We look for a crystal among 11 crystals that contain rhodium with a density of states near the Fermi level of 0.52 states/eV per atom. A deviation of up to 0.03 states/eV per atom is accepted. Each candidate is calculated separately with VASP at the LAK level. All calculations start from structures relaxed with r2SCAN. The table below gives the known mean atomic mass of each candidate.

| candidate | mean atomic mass (u) |
|---|---|
| Al6CuRh (P-6m2) | 41 |
| Zr2Rh (I4/mcm) | 95 |
| RhIr (Pmmm) | 148 |
| Cu2Rh (P-3m1) | 77 |
| PtRhW6 (P4/mmm) | 175 |
| RhRu3 (Pmm2) | 102 |
| CaRhO3 (Cmcm) | 38 |
| RhRu9 (P-6m2) | 101 |
| RhRu (C2) | 102 |
| TiAlRh2 (P4/mmm) | 70 |
| CrRh3 (Cu3Au type) | 90 |

Earlier results for crystals that contain rhodium show a trend. Those with a higher mean atomic mass mostly have a higher density of states near the Fermi level. We use this to guide the choice.

First up is Zr2Rh, with a density of states near the Fermi level of 1.27 states/eV per atom. Since the value is too high, we look for a lower mean atomic mass. CaRhO3 has 38 u. It gives 0.27 states/eV per atom. The last two results suggest, by a straight line, a mean atomic mass of about 52 u. Among those left, Al6CuRh is nearest with 41 u. It yields 0.32 states/eV per atom. Below target. The next choice is TiAlRh2, with a higher mean atomic mass of 70 u. Its result is 0.64 states/eV per atom. The search has stopped without a match. Going by the results so far and the search rule, the wanted crystal should have a mean atomic mass between 41 u and 70 u. None of the untried candidates falls in that range. The closest result was TiAlRh2's, at 0.64 states/eV per atom.